You wanted to know what pressure brings the volume per atom of HfN (rock salt) to 11.043 Å³, give or take 0.010 Å³. I ran LDA calculations in VASP to find out. The set-up only allows runs at 0, 1.5, 3 and 4.5 GPa, so I can't check any intermediate values.

I started at 3 GPa, which gave 11.013 Å³. So far the value had come out too low. As pressure lowers the volume per atom, the sensible next step was 0 GPa, and that run gave 11.118 Å³.

Fitting a straight line to the last two runs points to about 2.1 GPa. The run at 1.5 GPa, as close to that as the settings allow, gave 11.065 Å³. None of the available settings gets within the tolerance. The target of 11.043 Å³ sits between the results for 1.5 GPa and 3 GPa, adjacent settings, and the better of them is 1.5 GPa with 11.065 Å³. A linear interpolation suggests the target would be reached at about 2.1 GPa.